We want the biaxial strain in the (0001) plane at which Ga2In2Se3S (P3m1) has a band gap of 0.96 eV. A deviation of up to 0.05 eV is acceptable. The calculations use HSE06@PBE in GPAW. Before these calculations, all structures had been relaxed with r2SCAN+D3(BJ). The calculations are limited to the settings -2, -1, 0, +1 and +2 %.

The first run is at +2 %. It gives 0.85 eV.
A first result below the target at the outermost setting leaves only one direction open. The search therefore turns to +1 % and finds 1.09 eV.
The settings +1 % and +2 % are neighbours. The target 0.96 eV lies between their results. Neither result is within the tolerance, however. The closer of the two is +2 %, with 0.85 eV. A straight line between the two results reaches the target at about +1.5 %.